**Crystals of space group P6_3/mmc that contain tellurium: picking a crystal with the desired mean nearest-neighbour distance**

The task is to find, among 8 crystals of space group P6_3/mmc that contain tellurium, one whose mean nearest-neighbour distance is 3.1460 Å within 0.0090 Å. The mean nearest-neighbour distance comes from PBEsol calculations in the unnamed plane-wave code, run for one candidate at a time. Every candidate has a known mean atomic mass, shown in the following table.

<table>
<tr><th>candidate</th><th>mean atomic mass (u)</th></tr>
<tr><td>RbAuTe2</td><td>134</td></tr>
<tr><td>RbTlTe2</td><td>136</td></tr>
<tr><td>RbBiTe2</td><td>137</td></tr>
<tr><td>CaTe</td><td>84</td></tr>
<tr><td>RbYTe2</td><td>107</td></tr>
<tr><td>NaLiTe2</td><td>71</td></tr>
<tr><td>GaInTe3</td><td>113</td></tr>
<tr><td>SrSnTe3</td><td>118</td></tr>
</table>

For crystals of space group P6_3/mmc that contain tellurium, earlier results link a higher mean atomic mass to a larger mean nearest-neighbour distance in most cases. This is used to pick the next candidate.

Starting with RbTlTe2, the calculated mean nearest-neighbour distance is 3.2102 Å. The result is above the target, so I moved to a crystal with a lower mean atomic mass, namely SrSnTe3 at 118 u. It gives 3.1412 Å. That is within the tolerance, so this crystal is the one being looked for.